From a set of 8 crystals of the NiAs type, a crystal with a Young's modulus of 284 GPa, within 7 GPa, is to be found. For this, SevenNet-l3i5 calculations in SevenNet are carried out on one candidate after another. Values of the mean nearest-neighbour distance from earlier calculations are available for all candidates and are collected below.

```
candidate  mean nearest-neighbour distance (Å)
ScN                                       2.28
FeSi                                      2.35
InN                                       2.39
CoAs                                      2.41
CuIr                                      2.67
TaAs                                      2.63
InP                                       2.79
SiSn                                      2.85
```

Among crystals of the NiAs type, earlier results indicate that a larger mean nearest-neighbour distance mostly goes with a lower Young's modulus. The search uses this as a guide. The first crystal taken up is FeSi, and its Young's modulus is found to be 220 GPa. The result lies below the target. Moving to a smaller mean nearest-neighbour distance, the next candidate is ScN (2.28 Å), which gives 282 GPa. This lies within the tolerance, and the crystal is accordingly the one being looked for.